Among 13 crystals of space group C2, the task is to find a crystal whose minimum direct gap is 2.5 eV to within 0.1 eV. The minimum direct gap is calculated with r2SCAN, in the unnamed code, candidate by candidate. The volume per atom of each candidate, from earlier calculations, is listed below.

| candidate | volume per atom (Å³) |
|---|---|
| Al3Ga2P5 | 20.445 |
| Au4Br3N3 | 20.265 |
| CdHg2Te3 | 32.935 |
| Ge2CO6 | 11.091 |
| Cs2Ag2SiGeO6 | 17.851 |
| Al2Ag2TeSe3 | 26.066 |
| Sn4Se7S | 32.090 |
| NaLiIn4Ag2S8 | 24.728 |
| YScTa2O8 | 11.623 |
| YAlSi2O7 | 10.919 |
| Na3LiNb4O12 | 13.484 |
| Mg2ZnCd2HgTe6 | 33.593 |
| Zr4Se7S | 33.724 |

The choice is guided by earlier results for crystals of space group C2: where the volume per atom is larger, the minimum direct gap is mostly smaller.

Candidate one is Al2Ag2TeSe3: 1.7 eV. Too low, so the search moves to a smaller volume per atom and takes Al3Ga2P5, with 20.445 Å³. The result is 2.4 eV. Close enough to 2.5 eV, so this crystal is the one looked for.